We want to find the biaxial strain in the (0001) plane at which GaAlP2 (R3m) has a band gap of 2.44 eV, give or take 0.02 eV. To do so, we run calculations with TASK in GPAW. Before these calculations, each structure was relaxed with another method, PBEsol. The calculations can only be carried out at a fixed set of settings, namely 0, +1.5, +3 and +4.5 %.

We begin at +3 %, which gives 2.16 eV.

That is too low, and a single run does not show which way to move, so a second run is made at +1.5 %. It gives 2.38 eV.

The last step went the right way but not far enough, so the next run is at 0 %, further on. It gives 2.44 eV.

This result is within the tolerance, which brings the search to an end.